Target formation energy within crystals that contain gallium

We want a crystal with a formation energy of -2.731 eV/atom, within 0.070 eV/atom, from a list of 12 crystals that contain gallium. Method: PBEsol, program: Quantum ESPRESSO, one candidate per run. The table below gives the volume per atom of each candidate, taken from earlier calculations.

| candidate | structure | volume per atom (Å³) |
|---|---|---|
| Ga3SbN4 | P-43m | 13.07 |
| YGaO3 | I4/mcm | 10.82 |
| YGaCu2O4 | P-3m1 | 13.10 |
| GaAs | wurtzite | 22.66 |
| AlGaInP3 | Imm2 | 21.83 |
| Ga2GeS4 | I-4m2 | 18.25 |
| AlGa3In4N8 | P3m1 | 13.24 |
| GaInAg2O4 | P2/m | 13.21 |
| GaIn3As2P2 | P3m1 | 25.39 |
| GaIn2Sb3 | Imm2 | 32.42 |
| AlGa7As5P3 | Cm | 21.71 |
| Ga6AsP5 | Cm | 20.48 |

For crystals that contain gallium, past results show volume per atom and formation energy mostly rising together: a larger volume per atom, a higher formation energy. That steers the search.

First candidate: Ga3SbN4, with a formation energy of -0.053 eV/atom.

Since the value exceeds the target, the next candidate is YGaO3, whose volume per atom is smaller at 10.82 Å³. Its result is -2.705 eV/atom.

That settles it: this is the crystal we were looking for.